Which of the 8 films with (001) faces that contain cobalt reaches a maximum atomic spin moment of 2.3 μB, within 0.1 μB? To answer this, LDA calculations in FLEUR MaX-R8.1 are run for one candidate at a time. All calculations start from structures previously relaxed with PBEsol. From earlier calculations, the densities of states near the Fermi level of the candidates are as follows.

| candidate | crystal structure | film | DOS within 0.2 eV of the Fermi level (states/eV per atom) |
|---|---|---|---|
| Co2Ni3(001) | Immm | 18.4 Å | 1.281 |
| Co5Ni(001) | P2/m | 18.0 Å | 1.166 |
| FeCoSnO3(001) | – | 13 Å, Sn at the surface | 0.639 |
| Fe2CoO3(001) | – | 13 Å, Fe at the surface | 0.852 |
| FeCo2(001) | I4/mmm | 5.3 Å | 1.479 |
| Fe3Co2(001) | I4/mmm | 14.1 Å | 1.045 |
| Fe3CoNi(001) | – | 13 Å, Co at the surface | 1.335 |
| Co(001) | fcc | 8.7 Å | 1.269 |

Among films with (001) faces that contain cobalt, a higher density of states near the Fermi level has mostly gone with a smaller maximum atomic spin moment in earlier results. The choice of candidates follows this trend. The first candidate is FeCoSnO3(001), with a maximum atomic spin moment of 3.5 μB. This is too high, so a crystal with a higher density of states near the Fermi level is next: Fe3Co2(001), with 1.045 states/eV per atom. It gives 2.8 μB. The last two results, joined by a straight line, point to a density of states near the Fermi level near 1.335 states/eV per atom. Next is Fe3CoNi(001), whose density of states near the Fermi level of 1.335 states/eV per atom is closest, and it gives 2.3 μB. Its value matches the target of 2.3 μB within the tolerance, so the search ends here.